Calculations with LAK in VASP 6.6.1 were used to find the biaxial strain in the (001) plane at which the band gap of TiSiN2O (Cc) is 3.02 eV, within 0.01 eV. Before these calculations, all crystal structures were relaxed with PBEsol. The setting can only take the values -1.2, 0, +1.2 and +2.4 %.

A first run at +1.2 % yields 2.95 eV. Too low. With a single point the direction is unknown, so a second run at 0 %: 3.02 eV. This meets the target within the tolerance. Total: two runs.